At which strain along [0001] under uniaxial stress does the density of WMoN2 (P-3m1) reach 12.898 g/cm³, within 0.005 g/cm³? I answer this question with PBEsol calculations in VASP 6.6.1. I can only run the calculation at the following settings: -1, -0.5, 0, +0.5 and +1 %.

At 0 % the calculation gives 12.923 g/cm³.

My result is too high at this point. Since stretching a crystal usually lowers its density, the next setting should be +1 %. It gives 12.867 g/cm³.

From the last two runs, a straight line suggests about +0.45 %. I take +0.5 %, the nearest available setting, which gives 12.895 g/cm³.

This result lies within the tolerance of the target value, so no further run is needed.